To find a crystal with a quasiparticle mass enhancement of 1.135 (tolerance 0.030) among 12 crystals of four elements, we calculated candidates individually with PBEsol+DMFT in w2dynamics. Each structure had been relaxed with r2SCAN before the present calculations. The DMFT results are for the paramagnetic state at 600 K.

For each candidate, the table below lists the maximum lasting d-shell moment from earlier calculations.

| candidate | max. lasting moment of a d shell (μB) |
|---|---|
| ZrHf2TiO2 (C2/m) | 0.071 |
| TiCoSiGe (Pmn2_1) | 0.111 |
| Ta2CrRuN2 (P4mm) | 1.071 |
| ZrTaVN3 (P-6) | 0.209 |
| LaYTi2O6 (P4/mmm) | 0.178 |
| In2NiAgAu (P3m1) | 0.116 |
| Sr2CuS2O (Immm) | 0.014 |
| Al3NiIrRu (P3m1) | 0.087 |
| Ti2Co3Pt2Ir (C2/m) | 0.534 |
| ZrTaCo4Si4 (Cmmm) | 0.119 |
| Hf2TiTaN2 (Amm2) | 0.070 |
| SrCaNi8Sn4 (I422) | 0.074 |

In earlier results for crystals of four elements, those with a larger maximum lasting d-shell moment were mostly found to have a larger quasiparticle mass enhancement, and the candidates were selected accordingly.

With Sr2CuS2O as the first candidate, the quasiparticle mass enhancement is 1.004. The result falls short of the target. Moving to a larger maximum lasting d-shell moment, we calculated LaYTi2O6 (0.178 μB) and obtained 1.284. Following the linear estimate of about 0.091 μB for the maximum lasting d-shell moment, the next candidate was Al3NiIrRu (0.087 μB), which yields 1.151. This crystal is therefore the one sought, and the search ended after three runs.